The target is an entropy at 298 K of 12.7 J/(K·mol of atoms) for TiC (rock salt), within 0.4 J/(K·mol of atoms). The setting to vary is the share of Ti replaced by Hf. Each run uses PET-OMAD-S in UPET. Only the following settings can be computed: 0, 25, 50, 75 and 100 %.

The first run is at 25 %. It gives 15.4 J/(K·mol of atoms). The result exceeds the target. We need a second point to see the trend. At 75 %, the value is 19.3 J/(K·mol of atoms). The last step went the wrong way. So the next run is at 0 %, on the other side. It gives 13.0 J/(K·mol of atoms). This is within the tolerance. The search ends.